We look for the biaxial strain in the (110) plane that gives Sr2ZnMoO6 (Fm-3m) a volume per atom of 13.33 Å³, within 0.02 Å³. Each run is a MACE-MPA-0 calculation in MACE 0.3.16. The available settings are 0, +0.75, +1.5 and +2.25 %. No other values can be used.

The search starts at 0 %, with a result of 12.96 Å³.
The value so far is too low. Since stretching a crystal usually gives it more volume, we move to +0.75 %. It gives 13.08 Å³.
We draw a straight line through the last two results. It meets the target at about +2.31 %. We run at +2.25 %, the closest setting we have, and get 13.32 Å³.
This is within the tolerance, so the search ends.